# Matching a wanted longitudinal speed of sound within a set of crystals of space group P6/mmm

Which of 13 crystals of space group P6/mmm has a longitudinal speed of sound of 5.762 km/s, within 0.100 km/s? The longitudinal speed of sound is calculated for one candidate at a time with PET-OMat-S in UPET 0.3.1. The volume per atom of each candidate is known from earlier calculations and is listed below.

```
candidate	volume per atom (Å³)
BaGa2	29.468
LaYAl4Rh6	17.380
ThCu2	19.373
Al2Mo	15.199
YPt4B	16.383
YIn2Ru3	19.516
ThAg2	23.229
CaZrCo10	13.387
CaAg3Pt2	19.933
LaOs3Sn2	20.362
ScNi3B2	10.451
IrSn	20.476
ThRu3Si2	16.567
```

Previous calculations on crystals of space group P6/mmm show that a lower longitudinal speed of sound is mostly found together with a larger volume per atom. The next candidate is chosen with this in mind.

For the first candidate, LaYAl4Rh6, the longitudinal speed of sound comes out as 5.509 km/s. The result is too low, so a crystal with a smaller volume per atom is taken next: ThRu3Si2, with a volume per atom of 16.567 Å³. It gives 5.787 km/s. This crystal therefore meets the requirement, and the search concludes after two runs.